**A crystal with a chosen surface energy among films that contain scandium**

The question is which of 9 films that contain scandium reaches a surface energy of 0.320 J/m², within 0.050 J/m². Each candidate is calculated in turn, with PET-OMat-S in UPET 0.3.1. Known values of mean nearest-neighbour distance from earlier calculations are given in the table for each candidate.

```
candidate,crystal structure,film,mean nearest-neighbour distance (Å)
MgScGe2(010),Amm2,8.1 Å,2.68
ScN(001),rock salt,11.3 Å,2.21
Sc4AlN5(100),C2/m,9.1 Å,2.06
ScHfCo2(110),Heusler,6.7 Å,2.63
ScAl2Ga3N6(10-10),P31m,9.8 Å,1.89
ScVC2(11-20),R-3m,6.1 Å,1.99
ScInS3(10-10),P6_3/mmc,7.2 Å,2.48
YScN2(110),P4/mmm,14.1 Å,2.27
Sc2InN3(100),C2/m,14.2 Å,2.21
```

Among films that contain scandium, a larger mean nearest-neighbour distance mostly goes with a lower surface energy, according to earlier results. We use this to choose the next candidate.

Run 1 is for ScAl2Ga3N6(10-10). It gives 1.906 J/m².

The result is too high. Next is a crystal with a larger mean nearest-neighbour distance: ScInS3(10-10), with 2.48 Å. It gives 0.318 J/m².

This is the crystal we were looking for. No further candidate is needed.